### Searching films that contain antimony for a chosen ionisation energy

Using PBEsol in Quantum ESPRESSO, we will calculate the ionisation energy of 12 films that contain antimony one by one until we find one at 5.2 eV, allowing a deviation of 0.1 eV. The table below collects the band gap for all candidates, known from earlier calculations.

```
candidate,crystal structure,film,band gap (eV)
Ge15Sb2N18(0001),–,"8 Å, Sb at the surface",0.724
AlGa2SbAs2(11-20),P3m1,8.3 Å,0.792
AlInSbP(11-20),P3m1,4.2 Å,1.704
ZnSb2O6(100),P4_2/mnm,9.4 Å,1.462
Al2SbP(11-20),R3m,10.3 Å,0.359
Al2InSbAs2(100),Imm2,4.2 Å,1.431
AlGa2Sb3(010),Imm2,13.0 Å,0.502
Ga3Sb2P(11-20),P3m1,8.3 Å,0.717
GaSb(11-20),wurtzite,8.6 Å,0.901
Ga4SbAs3(010),Cm,10.2 Å,0.984
AlIn2SbP2(010),Imm2,8.5 Å,0.550
GaInSb2(11-20),P3m1,6.7 Å,0.474
```

Since earlier results for films that contain antimony show that a larger band gap mostly comes with a higher ionisation energy, the band gap gives us a hint about where to look.

To start, we calculate ZnSb2O6(100) and obtain 8.1 eV. That is too high, so next is a crystal with a smaller band gap: Al2SbP(11-20), at 0.359 eV. It gives 5.0 eV. From the last two results, a linear estimate points to a band gap of roughly 0.430 eV. We try GaInSb2(11-20), whose band gap of 0.474 eV is nearest, and obtain 4.9 eV. Here GaInSb2(11-20) breaks the rule of thumb, since its result lies further from the target. This shows that band gap is not everything, so we keep searching. Because the result is too low, we choose AlIn2SbP2(010), whose band gap of 0.550 eV is larger. Its result is 4.7 eV. Contrary to expectation, AlIn2SbP2(010) moved the result away from the target. The band gap alone does not decide the outcome, and the search goes on. Because the result is too low, we choose Ge15Sb2N18(0001), whose band gap of 0.724 eV is larger. Its result is 5.2 eV. This crystal matches the target, which ends the search after five runs.